At which pressure does the entropy at 298 K of CuI (zinc blende) come to 44.6 J/(K·mol of atoms), within 0.1 J/(K·mol of atoms)? Calculations with PET-OMAD-S, run in UPET, are used to answer this. Calculations are possible at 0, 0.5, 1 and 2 GPa and at no other setting.

At 0 GPa, the first result is 44.9 J/(K·mol of atoms). The result from the first run, made at one end of the settings, is too high. The search is thus confined to one side, and 0.5 GPa follows. The value obtained is 44.6 J/(K·mol of atoms). This is close enough to the target. The search was completed in two runs.